**Which pressure gives NaIn2AgS4 (C2/m) the wanted band gap**

The goal is the pressure that brings the band gap of NaIn2AgS4 (C2/m) to 2.031 eV, with a tolerance of 0.010 eV. The runs use HSE06@PBE in GPAW 26.7.0. Before these calculations, we relax all crystal structures with PBEsol. The search is limited to the settings 0, 1, 2 and 3 GPa.

We start at 0 GPa and obtain 1.956 eV. An extreme setting gives the first value, and that value is too low. The search therefore continues on the one remaining side with 2 GPa, which returns 2.058 eV. With the target bracketed by 0 GPa and 2 GPa, the next setting is 1 GPa, which gives 2.029 eV. This value falls within the tolerance, and the search concludes. By interpolation, the runs give about 1.07 GPa as the setting for exactly 2.031 eV.